Screening crystals of space group Pmm2 that contain phosphorus by effective electron mass

To find an effective electron mass of 0.06 mₑ, within 0.01 mₑ, among 10 crystals of space group Pmm2 that contain phosphorus, we evaluate the candidates one at a time with r2SCAN in the unnamed plane-wave code. Previous calculations fix the band gap of every candidate. The table below gathers these results.

| candidate | band gap (eV) |
|---|---|
| AlGa3Sb3P | 0.444 |
| Al6Sb5P | 0.986 |
| AlGaSbP | 0.585 |
| Ga6Sb5P | 0.298 |
| Al2Ga4AsP5 | 1.764 |
| GaIn5SbP5 | 0.457 |
| AlTlAsP | 0.470 |
| In3As2P | 0.352 |
| Al2In4AsP5 | 1.560 |
| Al3BAsP3 | 1.092 |

The search draws on a trend among crystals of space group Pmm2 that contain phosphorus: in earlier results, those with a larger band gap mostly show a larger effective electron mass. The search starts with In3As2P, whose effective electron mass comes out at 0.03 mₑ. Too low, so we pick a crystal with a larger band gap. The choice is AlTlAsP, at 0.470 eV, which gives 0.05 mₑ. This matches the target of 0.06 mₑ, and the search stops after two runs.